At which strain along [0001] under uniaxial stress does the transverse strain of ThSi (P6_3/mmc) come to -0.44 %, to within 0.05 %? Calculations with PBEsol in the unnamed code are used to find out. Settings other than -3, -1.5, +1.5 and +3 % cannot be run.

A first calculation at +1.5 % yields -0.22 %.

Given that the present value is too high and that a crystal that is stretched in one direction usually shrinks across it, the appropriate next setting is +3 %. It gives -0.43 %.

This meets the target of -0.44 % within the tolerance, and the search stops here.